The substitution energy of germanium-doped crystals: a search for a given value

Which of 14 germanium-doped crystals has a substitution energy of 1.446 eV, within 0.300 eV, is examined here with PBEsol in the unnamed plane-wave code, the substitution energy being calculated for one candidate at a time. For each candidate, the change in volume per atom obtained in earlier calculations is given in the table below.

| candidate | crystal structure | defect | change in volume (%) |
|---|---|---|---|
| Co | hcp | Ge-doped, cell of 36 atoms | 0.47 |
| AlN | wurtzite | Ge-doped, +2.4% biaxial strain in the (0001) plane, cell of 48 atoms | 1.84 |
| Al2NiO4 | spinel | Ge-doped, cell of 56 atoms | 0.69 |
| TiAl | P4/mmm | Ge-doped, cell of 32 atoms | -0.43 |
| Nb3Sb | Pm-3n | Ge-doped, cell of 32 atoms | -0.87 |
| ThAl2 | cubic Laves | Ge-doped, cell of 24 atoms | -0.32 |
| ZnSiSb2 | R3m | Ge-doped, cell of 52 atoms | 0.27 |
| AlP | NiAs type | Ge-doped, cell of 48 atoms | 0.77 |
| Al2SbP | P-4m2 | Ge-doped, cell of 32 atoms | -1.42 |
| GaAlN2 | P3m1 | Ge-doped, cell of 48 atoms | 3.46 |
| NbAlRu2 | Heusler | Ge-doped, cell of 32 atoms | -0.13 |
| Fe2Si | I4/mmm | Ge-doped, cell of 27 atoms | 0.96 |
| InAgO2 | R-3m | Ge-doped, cell of 28 atoms | -2.06 |
| Al2PbO4 | Ama2 | Ge-doped, cell of 42 atoms | 0.42 |

The choice of candidates was guided by earlier results for germanium-doped crystals, according to which those with a larger change in volume per atom mostly show a higher substitution energy. The search is begun with Ge-doped TiAl, giving -0.484 eV. The result lies below the target. Accordingly, Ge-doped Co, whose change in volume per atom of 0.47 % is larger, is calculated next and gives -0.578 eV. For Ge-doped Co, the result departs from the target rather than approaching it, which shows that the change in volume per atom does not fully determine the outcome. The search proceeds. To raise the result, a crystal with a larger change in volume per atom is selected: Ge-doped AlN (1.84 %). Its calculation yields 7.588 eV. A straight line through the last two results places the target at a change in volume per atom of about 0.81 %. Of the remaining candidates, Ge-doped AlP comes nearest (0.77 %) and gives 1.616 eV. This crystal meets the target within the tolerance and is thus the one being looked for.